### A search among films with (11-20) faces that contain sulfur for a crystal with a given electron affinity

We look for a crystal among 11 films with (11-20) faces that contain sulfur whose electron affinity is 4.70 eV, to within 0.03 eV. Each candidate is calculated separately with PBEsol, using Quantum ESPRESSO.

For each candidate, the band gap is known from previous calculations, as listed here.

| candidate | crystal structure | film | band gap (eV) |
|---|---|---|---|
| ZnBe3Se2S2(11-20) | R3m | 5.4 Å | 1.806 |
| Zn5TeSe2S2(11-20) | R3m | 4.0 Å | 2.648 |
| Pb5Te2Se2S(11-20) | R3m | 4.4 Å | 1.374 |
| Cd2SnPb2S5(11-20) | R3m | 8.0 Å | 1.324 |
| CdS(11-20) | – | 8 Å, S at the surface | 1.846 |
| BeCdSeS(11-20) | R3m | 3.9 Å | 2.789 |
| Zn4CdSeS4(11-20) | R3m | 5.8 Å | 2.117 |
| Mg2Zn3S5(11-20) | R3m | 7.7 Å | 2.753 |
| Zn4Te2SeS(11-20) | P3m1 | 8.2 Å | 1.976 |
| Ga4CdAs4S(11-20) | R3m | 6.0 Å | 0.470 |
| GaCuS2(11-20) | P3m1 | 7.5 Å | 1.032 |

Previous results for films with (11-20) faces that contain sulfur suggest a rule we can use here: a larger band gap mostly comes with a smaller electron affinity. We pick candidates accordingly.

1. We begin with CdS(11-20). Result: 4.27 eV.
2. Too low. The next candidate should have a smaller band gap, so we take Cd2SnPb2S5(11-20), whose band gap is 1.324 eV. Result: 3.53 eV.
3. Against expectation, the value for Cd2SnPb2S5(11-20) moved away from the target. We keep in mind that the band gap is only a rough guide and carry on. Since we are below the target, we move to a smaller band gap. Ga4CdAs4S(11-20), at 0.470 eV, gives 4.69 eV.

This value matches the target of 4.70 eV, so the crystal is the one sought, and we stop here.